This section searches 15 crystals of space group I4/mmm for one with an effective electron mass of 0.36 mₑ to within 0.01 mₑ, calculating the effective electron mass of each candidate in turn with PBEsol in Quantum ESPRESSO. Earlier calculations give the following values of the band gap for the candidates.

```
candidate  band gap (eV)
CsAgO              1.420
SrO2               2.794
Ca4P2O             1.150
K2CdCl2F2          3.436
AlIn4N5            0.342
K2CdH4             0.969
K2Na2Cl2O          1.174
SiO2               5.397
Zr2Hf3O10          3.472
Ag3BrCl2           0.435
CsCuO              0.946
RbCuO              1.144
KCuO               1.257
Ca2PbO4            1.502
K2MgCl2F2          5.049
```

For crystals of space group I4/mmm, earlier results indicate that the effective electron mass is mostly larger when the band gap is larger. This is used to select candidates.

1. Run 1: K2CdCl2F2, effective electron mass 0.52 mₑ.
2. The result is too high. Ca2PbO4, with a smaller band gap of 1.502 eV, follows and gives 0.43 mₑ.
3. Since the result exceeds the target, the search turns to CsCuO, whose band gap is smaller, at 0.946 eV. Its result is 0.36 mₑ.

This meets the target within the tolerance, and the search among the crystals ends here.